Our question concerns GeSiC2 (P-6m2): which strain along [1-100] under uniaxial stress yields a volume per atom of 14.684 Å³ within 0.020 Å³? We proceed by running r2SCAN+D3(BJ) calculations in GPAW. Since calculations could be done at -3, -2, -1 and 0 % only, the question must be answered among these values.

We begin at 0 % and obtain 14.997 Å³. Because stretching a crystal usually gives it more volume and the current value is too high, the search moves to -1 %. The result there is 14.892 Å³.

A linear estimate based on the last two results gives about -3.0 %. The closest setting available is -3 %, and there the result is 14.675 Å³. This lies within the tolerance, so 14.684 Å³ counts as reached after three runs in total.